### Searching crystals of three elements for a chosen Young's modulus

Among 14 crystals of three elements, which one has a Young's modulus of 105.71 GPa (within 6.00 GPa)? We compute candidates singly with PBEsol in CP2K.

For each candidate, the table gives the mean nearest-neighbour distance known from earlier calculations.

| candidate | structure | mean nearest-neighbour distance (Å) |
|---|---|---|
| Cd2TeSe | R3m | 2.70 |
| SiGeO4 | Cmmm | 1.82 |
| BaIrO3 | cubic perovskite | 2.18 |
| Al2InN3 | P3m1 | 1.93 |
| W2S3O3 | C2/m | 2.00 |
| Bi2SeO2 | I4/mmm | 2.54 |
| Pb4SeS3 | Pm-3m | 3.02 |
| LiInSe2 | I4_1/amd | 2.71 |
| YInN2 | P3m1 | 2.20 |
| ScAlSb2 | P4/mmm | 2.88 |
| NiRuSi4 | P4/mmm | 2.36 |
| SnSiO4 | F-43m | 1.67 |
| MgSnO3 | cubic perovskite | 2.18 |
| KYS2 | R-3m | 2.85 |

Among crystals of three elements, a larger mean nearest-neighbour distance mostly goes with a lower Young's modulus, according to earlier results. This guides our choice of candidates.

1. The search begins with Cd2TeSe and obtains 39.98 GPa.
2. Since the value is too low, we choose NiRuSi4, with a smaller mean nearest-neighbour distance of 2.36 Å, and obtain 128.98 GPa.
3. A straight line through the last two results places the target at a mean nearest-neighbour distance of about 2.45 Å. Among the remaining candidates, Bi2SeO2 comes nearest, with 2.54 Å, and gives 91.10 GPa.

After three runs, the search stops short of the target of 105.71 GPa. Together, the rule and the results place the mean nearest-neighbour distance between 2.36 Å and 2.54 Å, but no untried candidate lies in that interval. Bi2SeO2 comes closest, at 91.10 GPa.